Calculations with PBEsol in the unnamed plane-wave code are used to locate the strain along [010] under uniaxial stress at which AlWO4 (Cmmm) has a transverse strain of -0.161 %, within 0.030 %. Calculations are available only at -1.5, -0.75, +0.75 and +1.5 %.

A first calculation at -0.75 % yields 0.157 %. So far the value is too high. It is known that a crystal that is stretched in one direction usually shrinks across it. The next run accordingly used +1.5 % and obtained -0.278 %. A linear estimate from the last two runs places the target near +0.89 %. The closest setting that can be used is +0.75 %, and it yields -0.144 %. The result is close enough to -0.161 % to lie within the tolerance, so the search stops here.